Using the unnamed code with r2SCAN, candidates from 10 films that contain magnesium are calculated one by one until the surface energy matches 0.46 J/m² within 0.04 J/m². From earlier calculations, the mean nearest-neighbour distance is already known for each candidate:

```
candidate,crystal structure,film,mean nearest-neighbour distance (Å)
Mg2ZnO3(11-20),P-3m1,4.5 Å,2.029
Mg3Zn2CdO6(10-10),P31m,10.0 Å,1.944
MgAl2Cu(001),Cmcm,14.1 Å,2.525
MgZn2P2(11-20),P-3m1,9.8 Å,2.438
MgZn3Cd2O6(10-10),P31m,5.1 Å,1.938
MgZn3O4(11-20),R3m,6.4 Å,1.898
Mg2CdSeS2(100),Cmc2_1,12.3 Å,2.441
Mg2SnS3(10-10),P-3m1,16.4 Å,2.531
MgCdSe2(11-20),R3m,6.5 Å,2.546
MgZnSe2(11-20),P3m1,10.4 Å,2.450
```

For films that contain magnesium, the mean nearest-neighbour distance and the surface energy mostly move in opposite directions in earlier results, with a larger mean nearest-neighbour distance going with a lower surface energy. The choice below follows this. Starting with Mg2SnS3(10-10), the result is 0.67 J/m². Since the result is too high, we pick a crystal with a larger mean nearest-neighbour distance, namely MgCdSe2(11-20) (2.546 Å), and get 0.48 J/m². Since the result lies within the tolerance, the search is over and this crystal is the one sought.